At which strain along [001] under uniaxial stress does WMo (Cmmm) attain a minimum optical phonon frequency of 144.22 cm⁻¹, within 0.30 cm⁻¹? The question was addressed by a series of AM05 calculations in SIESTA. Only the settings -1.6, -0.8, 0, +0.8 and +1.6 % can be used for the runs.

The first run, at -1.6 %, gave 152.22 cm⁻¹. A value that was too high was obtained with the first run, which used an extreme setting. Settings on one side only are left to be tried. -0.8 % was run next and yielded 148.11 cm⁻¹. A straight line through the last two runs reaches the target at about -0.04 %. The nearest available setting, 0 %, gave 145.55 cm⁻¹. This moved towards the target without reaching it. Continuing in the same direction, +0.8 % gave 145.32 cm⁻¹. Since the target was approached but not reached, the setting was taken further to +1.6 %, where 143.60 cm⁻¹ was obtained. No setting meets the target. The target of 144.22 cm⁻¹ lies between the results for the neighbouring settings +0.8 % and +1.6 %, but neither is within the tolerance. The closest result, 143.60 cm⁻¹, was obtained with +1.6 %. Linear interpolation between the two results reaches the target at about +1.31 %.